# Selecting among crystals of space group Pmm2 by Debye temperature

Calculations with PET-OMAD-S+D3(BJ) in UPET are used to find, among 14 crystals of space group Pmm2, one whose Debye temperature is 266.68 K within 7.00 K. Candidates are taken one at a time.

Previous calculations give the mean nearest-neighbour distance for each of the candidates. These values are set out in the table that follows.

| candidate | mean nearest-neighbour distance (Å) |
|---|---|
| MgZn5S6 | 2.31 |
| Mg4Te3Se | 2.65 |
| Cd3TeSeS | 2.57 |
| GaInAs2 | 2.48 |
| AlIn3Sb4 | 2.71 |
| AlIn3N4 | 2.01 |
| MgZn5Te6 | 2.61 |
| MgZn5Se6 | 2.42 |
| AlIn3P4 | 2.43 |
| Cd4Te3Se | 2.69 |
| GaInAsP | 2.42 |
| AlIn3As4 | 2.52 |
| Zn4Te3Se | 2.51 |
| AlInAsP | 2.43 |

The choice is guided by earlier results for crystals of space group Pmm2: within that group, those with a larger mean nearest-neighbour distance mostly show a lower Debye temperature.

1. The search starts with AlInAsP, which gives 309.76 K.
2. This is too high, so the next candidate has a larger mean nearest-neighbour distance: AlIn3As4, with 2.52 Å. It gives 250.41 K.
3. On a straight line through the two latest results, the target corresponds to a mean nearest-neighbour distance of about 2.50 Å. Among the remaining candidates Zn4Te3Se is nearest, with 2.51 Å. Its value is 230.07 K.
4. This goes against the rule of thumb: Zn4Te3Se lies further from the target, showing that mean nearest-neighbour distance is not the whole story. The search goes on. Since the result falls short of the target, GaInAs2 is chosen next for its smaller mean nearest-neighbour distance of 2.48 Å. Its value is 262.06 K.

This is the crystal sought, as its value is close enough to 266.68 K.